# Tuning MoAsBr (R3m) to a wanted lattice parameter a by varying the pressure

We want the pressure at which MoAsBr (R3m) has a lattice parameter a of 3.276 Å, give or take 0.001 Å. The runs below use PET-MAD-S 1.6+D3(BJ) in UPET. You can't pick an arbitrary value here. Runs are possible only at 0, 0.5, 1 and 2 GPa.

A first calculation at 0.5 GPa comes out at 3.281 Å.

At this point the result is too high. The physics helps here: pressure usually shortens the lattice parameters. So 2 GPa is the sensible next step, and it returns 3.265 Å.

A linear estimate from the last two runs says about 0.97 GPa. So the next run is at 1 GPa, the nearest available, giving 3.276 Å.

That meets the target within the tolerance, and the search ends here.

The table below lists every run from above in the order it was carried out.

```json
[
  {"pressure (GPa)": 0.5, "a (Å)": 3.281},
  {"pressure (GPa)": 2, "a (Å)": 3.265},
  {"pressure (GPa)": 1, "a (Å)": 3.276}
]
```